We search 12 crystals of space group R3 for a minimum direct gap of 4.81 eV, within 0.10 eV, calculating one candidate at a time with GLLB-SC in GPAW 26.7.0. All structures had been relaxed with PBEsol before the properties were calculated with a different method. The table below gives the mean atomic mass of each candidate, which is already known.

```
candidate  mean atomic mass (u)
NaLiNb2O6                    31
Zr3Ge3N8                     43
AlGa2InS6                    47
ZnCd5S6                      68
TiZn2SnO6                    39
ScGaBi2O6                    63
Li2NbAsO6                    28
Al5BN6                       19
Al2GaInO6                    33
AlGa3O6                      33
Na2HfMoO6                    42
Ge3Sn3N8                     49
```

Among crystals of space group R3, a higher mean atomic mass has mostly gone together with a smaller minimum direct gap in earlier results. This trend, which we apply only within crystals of space group R3, guides our choice.

The first candidate is Zr3Ge3N8, whose minimum direct gap comes out at 3.91 eV. That is too low, so the next candidate should have a lower mean atomic mass: Al2GaInO6, with 33 u, which gives 5.48 eV. The linear estimate from the last two results is a mean atomic mass of roughly 37 u. Among those left, TiZn2SnO6, at 39 u, is nearest, and its calculation gives 4.85 eV. This crystal satisfies the target of 4.81 eV, which ends the search.